I looked for a crystal with a formation energy of -1.908 eV/atom, within 0.100 eV/atom, among 10 crystals that contain calcium, working through them one at a time with MACE-MPA-0 in MACE 0.3.16. The table below lists the volume per atom of each candidate, taken from earlier calculations.

```
candidate   structure  volume per atom (Å³)
BaCaNb2O6        Amm2                  13.8
BaCaTa2O6       I-42m                  13.4
Ca2RuSnO6        I4/m                  12.5
CaLiPb2         F-43m                  29.0
BaCaAl4Ga4       Cmmm                  21.6
CaCdPb          P-62m                  28.3
SrCaTi2O6         R3m                  12.2
CaZn2As2        P-3m1                  21.6
Ba3CaN2O       P4/mmm                  24.9
Ca2AuN        Heusler                  20.0
```

Since earlier results for crystals that contain calcium show that a larger volume per atom mostly comes with a higher formation energy, I let this guide the choice. I started with Ca2AuN, whose formation energy came out at -0.268 eV/atom. To bring the value down, the next candidate needed a smaller volume per atom, so I took SrCaTi2O6 (12.2 Å³), which gave -3.267 eV/atom. From a straight line through the last two results I estimated a volume per atom of about 15.7 Å³, and BaCaNb2O6, at 13.8 Å³, was the closest one still untried. Its result was -2.867 eV/atom. The short answer is that we did not find it. Everything we have computed points to a volume per atom between 13.8 Å³ and 20.0 Å³, and the rule guiding the search says the same, yet no remaining candidate sits in that interval. Across all three runs, the result that came closest was that of BaCaNb2O6, with -2.867 eV/atom.